## Looking for the share of Zr replaced by Ti that gives Zr (hcp) the wanted density

Task: tune the share of Zr replaced by Ti until Zr (hcp) has a density of 4.64 g/cm³, within 0.09 g/cm³. All runs are PBE in VASP. The available settings are limited to 0, 25, 50, 75 and 100 %, and the answer must be sought among these.

Run 1 at 0 % gives 6.47 g/cm³. Since the first run already used an extreme setting and its value was too high, the search can only move one way. 50 % is next and gives 5.66 g/cm³. The last step went the right way but not far enough, so we went on to 75 %. It gives 5.16 g/cm³. Still not there, though the direction is right. At 100 % we get 4.60 g/cm³. That is within the tolerance, so the search stops here after four runs. For the record, interpolation between runs puts exactly 4.64 g/cm³ at about 98.2 %.